Memo: which of the crystals with the half-Heusler structure that contain bismuth meets the wanted maximum zone-centre phonon frequency without LO shift

This memo covers a search through 8 crystals with the half-Heusler structure that contain bismuth for a maximum zone-centre phonon frequency without LO shift of 246.90 cm⁻¹, with a tolerance of 4.00 cm⁻¹. I run LDA calculations in GPAW on one candidate at a time. The mean atomic mass is already known for every candidate and is listed below.

<table>
<tr><th>candidate</th><th>mean atomic mass (u)</th></tr>
<tr><td>LaPtBi</td><td>180.99</td></tr>
<tr><td>CaLiBi</td><td>85.33</td></tr>
<tr><td>LiMgBi</td><td>80.08</td></tr>
<tr><td>LiPbBi</td><td>141.04</td></tr>
<tr><td>MgCuBi</td><td>98.94</td></tr>
<tr><td>LuPtBi</td><td>193.01</td></tr>
<tr><td>YPtBi</td><td>164.32</td></tr>
<tr><td>TiCoBi</td><td>105.26</td></tr>
</table>

Earlier results for crystals with the half-Heusler structure that contain bismuth show that those with a higher mean atomic mass mostly have a lower maximum zone-centre phonon frequency without LO shift. This relation guides the choice among the candidates.

The first calculation, for LiMgBi, gives a maximum zone-centre phonon frequency without LO shift of 266.68 cm⁻¹.

Above the target, so next comes MgCuBi, whose mean atomic mass is higher at 98.94 u. It gives 200.44 cm⁻¹.

A linear estimate from the last two results points to a mean atomic mass near 85.71 u. The closest remaining crystal is CaLiBi, at 85.33 u, which gives 245.90 cm⁻¹.

This is the crystal I was looking for, so the search ends here.